Among 13 crystals of two elements, the target is a density of 7.084 g/cm³ to within 0.200 g/cm³. Calculations use MACE-MPA-0+D3(BJ) in MACE 0.3.16 and treat one candidate at a time. The following table gives the known mean atomic mass of every candidate.

```
candidate    structure  mean atomic mass (u)
MgTe            P6_3mc                  76.0
YCl3              C2/m                  48.8
ZrCl4             P2/c                  46.6
Bi2O3            Fd-3m                  93.2
SiO2            rutile                  20.0
Ag2O             Pn-3m                  77.2
HfSe2           Pca2_1                 112.1
SiSe2        CdI2 type                  62.0
Y2O3              C2/m                  45.2
SiGe7             P3m1                  67.1
NaCl          P6_3/mmc                  29.2
GeN2              Pa-3                  33.5
InSb       zinc blende                 118.3
```

Earlier results show a trend for crystals of two elements. Those whose mean atomic mass is higher mostly have a higher density, and this guides the selection.

1. The first candidate is SiO2, with a density of 4.165 g/cm³.
2. That is too low, so a crystal with a higher mean atomic mass comes next: SiSe2, with a mean atomic mass of 62.0 u. It gives 4.981 g/cm³.
3. Since the value is below the target, the next candidate has a higher mean atomic mass: Bi2O3 at 93.2 u, giving 8.742 g/cm³.
4. A straight line through the last two results puts the target at a mean atomic mass of about 79.4 u. Of the remaining crystals, Ag2O comes nearest (77.2 u) and gives 7.101 g/cm³.

This is the crystal the search was looking for.